Using HSE06 in the unnamed code, we calculate the minimum direct gap of 10 crystals of space group P-3m1 one after another until one reaches 4.174 eV within 0.100 eV.

For each candidate, the volume per atom is known from earlier calculations and appears in the table below.

| candidate | volume per atom (Å³) |
|---|---|
| CaCu2S2 | 17.47 |
| MgZn2P2 | 17.48 |
| Ba3ZrTi2O9 | 13.25 |
| SrPbO2 | 17.19 |
| Ba3Zr2TiO9 | 13.96 |
| CaCu2Se2 | 19.93 |
| CaCu2Te2 | 24.27 |
| Ba2MgS3 | 27.17 |
| Ba3Ti2SnO9 | 13.03 |
| HgPb2SeS2 | 25.36 |

The choice follows a trend from earlier results for crystals of space group P-3m1: those with a larger volume per atom mostly show a smaller minimum direct gap. We start with SrPbO2, whose minimum direct gap comes out at 1.618 eV. Being below the target, this points to a crystal with a smaller volume per atom, and Ba3Ti2SnO9, at 13.03 Å³, yields 4.190 eV. The result identifies this crystal as the one sought.